We searched 15 crystals that contain niobium for one with a mean nearest-neighbour distance of 2.67 Å (within 0.02 Å). Candidates were calculated one after another with rSCAN in VASP 6.6.1.

The candidates and their already known mean atomic masses were as follows.

```json
[
  {"candidate": "NbCr2MoN4", "structure": "P3m1", "mean atomic mass (u)": 43.61},
  {"candidate": "Nb6AlSb", "structure": "Pm-3", "mean atomic mass (u)": 88.27},
  {"candidate": "Nb3Ga", "structure": "Pm-3n", "mean atomic mass (u)": 87.11},
  {"candidate": "HfNbN2", "structure": "P-6m2", "mean atomic mass (u)": 74.85},
  {"candidate": "Li2NbSe2", "structure": "P-4m2", "mean atomic mass (u)": 52.95},
  {"candidate": "TiNbN2", "structure": "Pmm2", "mean atomic mass (u)": 42.20},
  {"candidate": "NbW", "structure": "CsCl type", "mean atomic mass (u)": 138.37},
  {"candidate": "Ba2ScNbO6", "structure": "P4/mmm", "mean atomic mass (u)": 50.85},
  {"candidate": "TaNb3P4", "structure": "Pmmm", "mean atomic mass (u)": 72.95},
  {"candidate": "Hf3Nb2O10", "structure": "I4/mmm", "mean atomic mass (u)": 58.75},
  {"candidate": "Nb3Bi", "structure": "Pm-3n", "mean atomic mass (u)": 121.92},
  {"candidate": "ScNbPb2O6", "structure": "P4/mmm", "mean atomic mass (u)": 64.83},
  {"candidate": "Ta2NbAl6", "structure": "C222", "mean atomic mass (u)": 68.52},
  {"candidate": "NbW2Si5Ge", "structure": "I4mm", "mean atomic mass (u)": 74.85},
  {"candidate": "Nb4WC2N3", "structure": "P-6m2", "mean atomic mass (u)": 62.15}
]
```

The choice followed earlier results for crystals that contain niobium, in which a higher mean atomic mass was mostly accompanied by a larger mean nearest-neighbour distance.

1. First calculated was Li2NbSe2, with a mean nearest-neighbour distance of 2.55 Å.
2. Since the result was too low, we chose Nb4WC2N3, with a higher mean atomic mass (62.15 u). Its result was 2.23 Å.
3. The result for Nb4WC2N3 moved away from the target, against the rule of thumb, so the mean atomic mass was not all that counted. The search went on. Since the result was too low, we chose Nb3Bi, with a higher mean atomic mass (121.92 u). Its result was 2.76 Å.
4. Too high. The next candidate, Nb6AlSb, had a lower mean atomic mass of 88.27 u and came out at 2.66 Å.

It was within the tolerance, so this crystal was the one sought and the search stopped.